Finding the pressure that gives GaAs (wurtzite) the maximum zone-centre phonon frequency without LO shift we want

So, for GaAs (wurtzite): which pressure brings its maximum zone-centre phonon frequency without LO shift to 300.88 cm⁻¹, to within 1.00 cm⁻¹? We'll work it out with PBEsol+D3(BJ), using GPAW 26.7.0. Keep in mind that the choices are 0, 1.5, 3, 4.5 and 6 GPa. We can't do a run at any other setting.

We start at 0 GPa and get 277.95 cm⁻¹. Too low on the first try, and that was at the end of the range, so there is nothing further in that direction. We go to 1.5 GPa, which comes out at 284.35 cm⁻¹.

A straight line through the last two runs hits the target at about 5.4 GPa. The nearest setting we can use is 6 GPa, which gives 301.30 cm⁻¹. That's within the tolerance of the target, so we can stop here.